### Search over biaxial strain in the (100) plane for a prescribed density of WMo3Se3S5 (Cm)

The question is at which biaxial strain in the (100) plane the density of WMo3Se3S5 (Cm) equals 6.51 g/cm³, to within 0.02 g/cm³. It is answered by PBE+D3(BJ) calculations carried out in the unnamed plane-wave code. Runs are available only at the following settings: -1.5, -0.75, 0, +0.75 and +1.5 %.

The first run is made at 0 % and gives 6.60 g/cm³.

As stretching a crystal usually lowers its density, a value that is too high indicates on which side to continue. The next run uses +0.75 % and yields 6.52 g/cm³.

This is within the tolerance, and the search ends.